This search looks for the pressure at which the volume per atom of Zr2SiGeO8 (R3m) equals 25.257 Å³ within 0.070 Å³. Each run is a rigid-ion Morse calculation in LAMMPS. Calculations can be run at 0, 1.5, 3 and 6 GPa, but not at values in between or beyond these.

I start at 0 GPa, which gives 25.474 Å³. At this point the result was too high. It is known that pressure lowers the volume per atom, so the next run used 1.5 GPa and gave 25.119 Å³. No setting meets the target. Settings 0 GPa and 1.5 GPa are neighbours, and 25.257 Å³ falls between their results, yet both miss by more than the tolerance. I report 1.5 GPa as the closest, at 25.119 Å³, and note that linear interpolation puts the target near 0.9 GPa.